Locating the share of Se replaced by S that yields a desired mean nearest-neighbour distance for VCu3Se4 (P-43m)

Using GPAW 26.7.0 with r2SCAN, we search for the share of Se replaced by S that brings the mean nearest-neighbour distance of VCu3Se4 (P-43m) to 2.366 Å within 0.006 Å. Only the settings 0, 25, 50, 75 and 100 % are admissible for the calculations.

A first calculation at 100 % returns 2.241 Å. The opening run at the edge of the range produced a value that is too low. With one side excluded, the search continues at 75 %, which yields 2.253 Å. Right direction, insufficient step: we continue to 50 % and obtain 2.271 Å. The change was in the right direction but too small. Moving further, to 25 %, yields 2.286 Å. The last step went in the right direction but not far enough, so 0 % is next. It gives 2.369 Å. This value falls inside the tolerance, which concludes the search. Between the runs, the exact value of 2.366 Å corresponds to about 0.9 %.